### Determination of the thickness of a film with (001) faces required for a target minimum direct gap in LaBiO4 (C2/c)

For LaBiO4 (C2/c), the thickness of a film with (001) faces required to bring the minimum direct gap to 1.161 eV, within 0.020 eV, was established by a series of LDA calculations with CP2K 2026.2. All calculations were performed on geometries previously relaxed with HSE06. The available settings are restricted to 4.1, 6.2, 8.3 and 10.3 Å.

A first run at 6.2 Å gave 0.863 eV. As the result fell short of the target and one run does not indicate the direction, a second calculation was performed at 8.3 Å, yielding 0.797 eV. Since the previous change moved the result away from the target, the next run was made on the opposite side, at 4.1 Å, yielding 1.174 eV. This is within the tolerance, and the search was therefore ended.